The target was an effective electron mass of 0.76 mₑ, within 0.03 mₑ, and the candidates were 13 crystals that contain bismuth. I calculated them one at a time with PBE in VASP 6.6.1.

The band gap of each candidate was already known from earlier calculations:

| candidate | structure | band gap (eV) |
|---|---|---|
| La3BiCl4O4 | I4mm | 3.969 |
| Cs3BiSbI9 | P3m1 | 1.791 |
| Cs2AgBiCl6 | Fm-3m | 1.839 |
| Ca2Mg4Bi3As | Cm | 0.453 |
| La2Al3BiO9 | Cmmm | 3.030 |
| AlBBi2O6 | P4/mmm | 0.727 |
| Ca6BiSbN2 | Fm-3m | 0.402 |
| K2CuBiCl6 | Fm-3m | 0.931 |
| TaPb2BiO6 | Fm-3m | 0.733 |
| LiZrTiBiO6 | Cm | 3.030 |
| KLaTaBiO6 | P4mm | 1.698 |
| TaBiO4 | Cmmm | 1.842 |
| Rb2Al2Bi2O7 | P-3m1 | 3.174 |

I relied on a trend seen in earlier results for crystals that contain bismuth: a larger band gap mostly came with a larger effective electron mass.

I started with Ca2Mg4Bi3As, which gave 0.05 mₑ. Too low, so I moved to a larger band gap and tried Cs3BiSbI9, whose band gap is 1.791 eV. The result was 0.32 mₑ. That was too low, so I took a crystal with a larger band gap next: La2Al3BiO9, with a band gap of 3.030 eV. It gave 0.69 mₑ. From a linear estimate based on the last two results, the target corresponded to a band gap of roughly 3.264 eV. The closest remaining candidate was Rb2Al2Bi2O7, at 3.174 eV, which gave 0.75 mₑ. That matched the target of 0.76 mₑ within the tolerance, which made this crystal the answer.